Locating the biaxial strain in the (001) plane that sets the band gap of Si3Ge3N8 (Cc)

Calculations with PBEsol in VASP were used to find the biaxial strain in the (001) plane at which Si3Ge3N8 (Cc) has a band gap of 2.47 eV, within 0.04 eV. The accessible settings are restricted to 0, +1, +2 and +3 %.

The starting point was +2 %, which gave 2.74 eV. The value was too high, but one run cannot show the direction. We therefore ran a second calculation at +1 % and obtained 3.01 eV. A straight line through the last two runs reaches the target at about +3.0 %. The nearest available setting is +3 %, which gave 2.45 eV. This lies within the tolerance of the target value. No further runs are needed.

The table that follows reports each run in the order of calculation.

| strain (%) | band gap (eV) |
|---|---|
| 2 | 2.74 |
| 1 | 3.01 |
| 3 | 2.45 |